### Finding the pressure that gives CdTe (zinc blende) the desired volume per atom

The search described below seeks the pressure at which CdTe (zinc blende) has a volume per atom of 35.6 Å³, within 0.3 Å³, with every run done with PBE in Quantum ESPRESSO. Runs are available at 0, 1.5, 3 and 4.5 GPa and at no other settings, which means the setting in question can only be one of these.

The search begins at 3 GPa, where the result is 33.7 Å³. It is known that pressure lowers the volume per atom. With the current value too low, this pointed the search toward 0 GPa, and the run there gave 36.2 Å³. The target now lies between the results at 0 GPa and 3 GPa, so the next run is made at 1.5 GPa, between the two, and gives 34.8 Å³. Here the search stops short of success: the target 35.6 Å³ lies between the results for 0 GPa and 1.5 GPa, with no setting in between, and neither result is within the tolerance. The closer one is 0 GPa, at 36.2 Å³, and linear interpolation suggests about 0.6 GPa.